Selecting one of the crystals that contain oxygen by minimum direct gap

Which of 13 crystals that contain oxygen has a minimum direct gap of 3.202 eV, within 0.100 eV? I calculated the minimum direct gap with LDA in SIESTA 5.4.2, one candidate at a time. The crystal structures come from an earlier relaxation with PBEsol.

For all candidates, the mean atomic mass was known beforehand. It is listed here.

```
candidate	structure	mean atomic mass (u)
NaNbO3	R3c	32.78
Mg2SiGeO6	Cm	24.53
CaCO3	R-3c	20.02
Hf3TiO8	Amm2	59.28
ZrHfO4	Pmmm	55.62
K2TaNbO6	Amm2	44.80
LiNbO3	R-3c	29.57
MgAl2O4	Cmcm	20.32
ScGaO3	R-3	32.54
Ba3ZrSn2O9	P4/mmm	58.98
NbAlO4	Pnc2	30.65
TiO2	P6_222	26.62
Ba2ZrHfO6	P4/mmm	64.04
```

I relied on a trend seen in earlier results for crystals that contain oxygen: where the mean atomic mass is higher, the minimum direct gap mostly falls.

A first run for CaCO3 gives 4.953 eV. Since the result is too high, the next candidate has a higher mean atomic mass. I chose K2TaNbO6 (44.80 u), which gives 2.078 eV. The linear estimate from the last two results is a mean atomic mass of about 35.11 u. Among the remaining crystals, NaNbO3 with 32.78 u is nearest, and its result is 2.557 eV. The result lies below the target, so the next candidate was Mg2SiGeO6, with a lower mean atomic mass of 24.53 u. Its result is 3.244 eV. This crystal is the one I was looking for.